Value of pressure giving a required volume per atom for SiSn3O8 (P2/m)

Which pressure gives SiSn3O8 (P2/m) a volume per atom of 11.00 Å³, within 0.04 Å³? This is determined with rigid-ion Morse in LAMMPS. The available settings are limited to 0, 5, 10 and 20 GPa.

First run at 5 GPa: 10.80 Å³. The value so far is too low. Since pressure lowers the volume per atom, the next run uses 0 GPa, which gives 11.02 Å³.

This is within the tolerance. The search is complete after two runs. An interpolation between runs gives about 0.45 GPa for exactly 11.00 Å³.